**The lattice parameter a of HgTe (zinc blende) as a function of share of Te replaced by S: work so far**

We want to find the share of Te replaced by S at which the lattice parameter a of HgTe (zinc blende) comes to 5.942 Å, to within 0.030 Å, using r2SCAN calculations in VASP. The calculations can be done at 0, 25, 50, 75 and 100 % and at no other settings.

At 25 %, the starting point, the result is 6.420 Å. This is too high. A single run says nothing about which way the value moves, so we tried 75 % as well and got 6.100 Å. The last two runs define a straight line that crosses the target at about 100 %. At 100 %, the closest setting we can use, the result is 5.937 Å. The value is within the tolerance, and we stopped the search at this point, after three runs in total.